# A search among crystals that contain zirconium for a given formation energy

A formation energy of −0.62 eV/atom, within 0.07 eV/atom, is sought among 15 crystals that contain zirconium, calculating the candidates one by one with PET-OMat-S in UPET 0.3.1.

Earlier calculations supply the mean nearest-neighbour distance of the candidates, which the table below collects.

| candidate | mean nearest-neighbour distance (Å) |
|---|---|
| ZrHfTi2N4 (P2/m) | 2.189 |
| Zr2AlInN4 (Cmmm) | 2.196 |
| BaY2Zr (P-6m2) | 3.373 |
| ZrPdSn (half-Heusler) | 2.766 |
| ZrHfW4 (F-43m) | 2.856 |
| Zr5CrN6 (Pmmm) | 2.237 |
| ZrSi5N8 (Pm) | 1.761 |
| Zr4HfN5 (R-3m) | 2.279 |
| ZrHf2RuN4 (Pmmm) | 2.215 |
| Zr4CN2 (I4/mmm) | 2.273 |
| ZrAu2 (I4/mmm) | 2.936 |
| ZrTiAl6 (P4/nmm) | 2.790 |
| Zr3Ag4Ge2 (P-62m) | 2.723 |
| ZrNiGe2 (P4/nmm) | 2.590 |
| ZrHfV4 (F-43m) | 2.737 |

Among crystals that contain zirconium, a larger mean nearest-neighbour distance has mostly come with a higher formation energy in earlier results, which guides the selection.

First, BaY2Zr is calculated, giving 0.23 eV/atom.

Since the result lies above the target, the next candidate should have a smaller mean nearest-neighbour distance. The choice is ZrHfW4 (2.856 Å), giving −0.14 eV/atom.

A straight line through the two latest results suggests a mean nearest-neighbour distance near 2.185 Å. The remaining crystal closest to it is ZrHfTi2N4 (2.189 Å), with a result of −1.77 eV/atom.

A straight line through the last two results puts the target at a mean nearest-neighbour distance of about 2.660 Å. Of the crystals left, Zr3Ag4Ge2 comes nearest, at 2.723 Å, and gives −0.33 eV/atom.

The last two results, joined by a straight line, point to a mean nearest-neighbour distance of about 2.615 Å. Of the remaining crystals, ZrNiGe2, with 2.590 Å, is closest and gives −0.59 eV/atom.

This crystal is therefore the one sought, found after five runs.